We seek the biaxial strain in the (0001) plane that brings the in-plane stress of VN (NiAs type) to 3.491 GPa, within 0.700 GPa, using PET-OMat-S calculations in UPET. Runs can be made only at -1, -0.5, +0.5 and +1 %.

Starting at -0.5 %: -3.482 GPa.

Result so far: too low. Known relation: more stretching needs more tensile stress. Next setting accordingly: +0.5 %. Value: 3.182 GPa.

This is within the tolerance, and the search ends.